**A search over crystals of space group P-3m1 that contain boron for a given density**

The task is to pick out, from 13 crystals of space group P-3m1 that contain boron, a crystal whose density is 11.1 g/cm³ within 0.3 g/cm³. Each candidate is calculated in turn with PBE, using VASP 6.6.1.

For every candidate the mean atomic mass is already available, as shown in the following table.

| candidate | mean atomic mass (u) |
|---|---|
| NaBI2 | 71.90 |
| Nd2GeB | 92.98 |
| B3N2 | 12.09 |
| InBSe2 | 70.89 |
| PtB3 | 56.88 |
| Na2B3 | 15.68 |
| Si3B2 | 21.18 |
| Al2BH | 16.45 |
| Be3B2 | 9.73 |
| Al2B2N | 17.92 |
| Al3B2P | 22.26 |
| Mg2B3 | 16.21 |
| HfB | 94.65 |

Earlier results for crystals of space group P-3m1 that contain boron show that those with a higher mean atomic mass mostly have a higher density, so I used that to guide the choice.

The first calculation, for Al2BH, gave 2.6 g/cm³. The result lies below the target. The next candidate was HfB, with a higher mean atomic mass of 94.65 u, and it gave 11.1 g/cm³. Since that is close enough to 11.1 g/cm³, this crystal is the one the search was meant to find, and the search ends after two runs.